We search 11 films with (110) faces for one with an ionisation energy of 5.6 eV to within 0.1 eV. Candidates are calculated one after another using PBE in GPAW 26.7.0. The crystal structures had been relaxed with PBEsol before these calculations.

Values of the band gap are already available for all candidates from earlier calculations and are summarized in the following table.

| candidate | crystal structure | film | band gap (eV) |
|---|---|---|---|
| Hg5Te3Se2(110) | – | 12 Å, Se at the surface | 0.294 |
| SiTe2(110) | I-42d | 15.5 Å | 0.952 |
| GaP(110) | zinc blende | 5.8 Å | 0.404 |
| HfTiO4(110) | Pmc2_1 | 7.1 Å | 3.442 |
| SnO2(110) | I4_1/amd | 5.7 Å | 2.071 |
| Al7As5P2(110) | – | 14 Å, P at the surface | 0.796 |
| ZnSe(110) | zinc blende | 17.9 Å | 1.694 |
| GeSe2(110) | I-42d | 6.1 Å | 1.515 |
| HgS(110) | zinc blende | 12.5 Å | 0.506 |
| ZrTiO4(110) | Pmc2_1 | 3.6 Å | 3.636 |
| AlSb(110) | zinc blende | 17.4 Å | 0.662 |

Earlier results for films with (110) faces show a tendency for the ionisation energy to be higher when the band gap is larger. This is used to guide the selection. For Al7As5P2(110), the first candidate, the ionisation energy comes out as 5.3 eV. This is too low, so a crystal with a larger band gap comes next: SiTe2(110), whose band gap is 0.952 eV. It gives 5.1 eV. With SiTe2(110), the value moves away from the target rather than toward it, showing that the band gap is not the only factor. The search goes on. With the result below the target, we continue with GeSe2(110), whose band gap is larger at 1.515 eV. It gives 5.4 eV. A straight line through the last two results puts the target at a band gap of about 1.890 eV. Of the crystals left, SnO2(110) comes nearest, with 2.071 eV, and gives 7.0 eV. The last two results define a straight line that reaches the target at a band gap of about 1.584 eV. The nearest candidate still available is ZnSe(110), with 1.694 eV, and its result is 5.6 eV. This crystal is therefore the one that was sought, and the search ends after five runs.